The aim is to identify which of 10 crystals of space group C2/m has a minimum direct gap of 2.549 eV, to within 0.100 eV. The minimum direct gap is calculated with PBE0 in VASP, one candidate at a time. The crystal structures used in these calculations had previously been relaxed with PBEsol.

For all candidates, the mean atomic mass is known in advance and is given below.

| candidate | mean atomic mass (u) |
|---|---|
| Ca2As2O7 | 31.1 |
| Na6LiAuS4 | 39.2 |
| Zn2As2O7 | 35.7 |
| YSc2GaN4 | 38.1 |
| Si3GeO8 | 23.7 |
| Cu7AgO4 | 51.4 |
| VInO4 | 38.3 |
| YSc2InN4 | 43.7 |
| TiO2 | 26.6 |
| Si5Ge | 35.5 |

Among crystals of space group C2/m, a higher mean atomic mass has generally been found to accompany a smaller minimum direct gap in earlier results. The selection of candidates is guided accordingly.

As the first candidate, YSc2GaN4 is calculated, yielding a minimum direct gap of 2.917 eV.

The result is above the target, which points to a crystal with a higher mean atomic mass. For Na6LiAuS4, with a mean atomic mass of 39.2 u, the value obtained is 4.651 eV.

With Na6LiAuS4, the result diverged from the target in spite of the rule of thumb, which suggests that more than the mean atomic mass is involved. Since the result exceeds the target, the next candidate is chosen with a higher mean atomic mass. This is Cu7AgO4, with a mean atomic mass of 51.4 u, and its calculation yields 2.615 eV.

As this value is within the tolerance of the target, the search is concluded, and this crystal is the one sought.